Using tblite and GFN1-xTB, we sought the pressure at which the mean nearest-neighbour distance of Pd (fcc) comes to 2.7983 Å, with a tolerance of 0.0020 Å. The possible settings are 0, 1.5, 3, 4.5 and 6 GPa, and no others.

The run at 0 GPa comes first and gives 2.8175 Å.

So far the result is too high, and pressure usually brings the atoms closer together. The search therefore moves to 3 GPa, with 2.7995 Å.

The target, 2.7983 Å, is met within tolerance, and the search ends.